### Dependence of the mean nearest-neighbour distance of Ti2SiSnO8 (Pmmm) on pressure

The question is at which pressure the mean nearest-neighbour distance of Ti2SiSnO8 (Pmmm) comes to 1.891 Å to within 0.002 Å. It is answered by calculations with r2SCAN in VASP. Calculations can be carried out at the following settings only: 0, 4, 8 and 16 GPa.

At 0 GPa the first result is 1.902 Å. At this stage the result is too high, and pressure usually brings the atoms closer together. Setting 4 GPa is therefore run next. It gives 1.891 Å. The result agrees with the target of 1.891 Å to within the tolerance, so the search is complete after two runs.